We seek the pressure for which the minimum direct gap of KLuS2 (R-3m) equals 3.56 eV within 0.01 eV. The calculations are done with r2SCAN using VASP. The set of possible settings was limited to 0, 0.5, 1 and 2 GPa.

At 0 GPa, the calculation yields 3.58 eV.

Since the first setting lies at one end of the range, a result that is too high leaves only one side open. The search moves to 1 GPa. This run gives 3.53 eV.

Fitting a straight line to the last two runs points to about 0.40 GPa. We take 0.5 GPa as the nearest option. The result is 3.56 eV.

The tolerance is met, and the search stops after three runs.